The search seeks, among 12 crystals of space group P-6m2 that contain chlorine, one with a volume per atom of 13.023 Å³ to within 1.000 Å³, calculating each candidate in turn with PET-OMat-S in UPET 0.3.1.

For each candidate the mean atomic mass is known beforehand:

\begin{tabular}{lr}
\hline
candidate & mean atomic mass (u) \\
\hline
K3BrCl2 & 44.68 \\
Hf2NCl & 101.61 \\
KBa2PCl2 & 69.27 \\
Zr2NCl & 57.98 \\
Cs2HfPCl & 102.15 \\
Cd2AsCl & 83.80 \\
YBe2N2Cl & 28.40 \\
Ag3BrCl2 & 79.07 \\
LiNbNCl & 37.33 \\
LiTaNCl & 59.34 \\
Cs2SnPCl & 90.19 \\
KGeAsCl2 & 51.51 \\
\hline
\end{tabular}

The choice is guided by earlier results for crystals of space group P-6m2 that contain chlorine, in which the volume per atom is mostly larger where the mean atomic mass is higher.

1. Calculation begins with Hf2NCl, whose volume per atom is 14.872 Å³.
2. The value is too high. Cs2SnPCl is calculated next, because its mean atomic mass of 90.19 u is lower. The result is 43.140 Å³.
3. Cs2SnPCl moves the result away from the target, so more than mean atomic mass matters. To lower the result, YBe2N2Cl, with a lower mean atomic mass of 28.40 u, is calculated next: 11.893 Å³.
4. The last two results, joined by a straight line, point to a mean atomic mass near 30.63 u. Among those left, LiNbNCl at 37.33 u is closest, and it gives 13.568 Å³.

This crystal meets the criterion, and the search concludes after four runs.